The search covers 8 crystals of the WC type and looks for a Fermi velocity of 6.322 ×10⁵ m/s, allowing 0.200 ×10⁵ m/s. Candidates are calculated singly with AM05, using ABINIT. For each candidate, the mean nearest-neighbour distance is known from previous calculations. The values are as follows.

```
candidate  mean nearest-neighbour distance (Å)
BN                                      1.7979
AlW                                     2.7441
MoP                                     2.4349
WP                                      2.4433
NbAl                                    2.8487
TaAl                                    2.8430
NbP                                     2.5196
TiAl                                    2.8304
```

In earlier results for crystals of the WC type, crystals whose mean nearest-neighbour distance is larger mostly have a Fermi velocity that is lower, which serves as a guide for the selection.

The first candidate is BN, whose Fermi velocity comes out as 8.840 ×10⁵ m/s.

With the last result too high, MoP is chosen next for its larger mean nearest-neighbour distance of 2.4349 Å. Its calculation gives 6.371 ×10⁵ m/s.

Since the result lies within the tolerance around the target of 6.322 ×10⁵ m/s, this crystal is the one sought, and the search is complete.